Question: which of 16 crystals that contain tellurium has a density of 5.65 g/cm³, within 0.10 g/cm³? Method: r2SCAN in GPAW, one candidate per run. For all candidates, the mean atomic mass is known in advance. It is listed here.

```
candidate	structure	mean atomic mass (u)
PbTe	rock salt	167.4
GaInTeSe	Fmmm	97.8
Zn5TeC2	P-62m	59.8
Sn4Te2SeS	C2/m	105.1
Sc2GeTe2Se2	I-4m2	82.2
Zn4TeSe2S	P3m1	72.4
Al2CuAgTe4	Aem2	92.0
CsKMgTe2	P-4m2	90.3
Mg2Zn2TeS3	Amm2	50.4
Ge2SnTe2Se	P3m1	99.7
In2TeSe	P4/mmm	109.1
BiTe	zinc blende	168.3
SbAs2Te2S	P-3m1	93.1
ZnCd2Te3	P3m1	112.2
ZnCu2PbTe4	Aem2	113.8
Mg3Zn2CdTe6	P31m	90.1
```

The choice is guided by earlier results for crystals that contain tellurium. In these, a higher mean atomic mass mostly comes with a higher density.

First candidate: Ge2SnTe2Se, with a density of 5.93 g/cm³. Above the target. The search turns to Al2CuAgTe4, whose mean atomic mass is 92.0 u, a lower value. Its result is 5.24 g/cm³. By a straight line through the last two results, the target lies at a mean atomic mass of about 96.6 u. Among those not yet calculated, GaInTeSe is closest, with 97.8 u. Its result is 5.68 g/cm³. This crystal is the one sought. The search ends.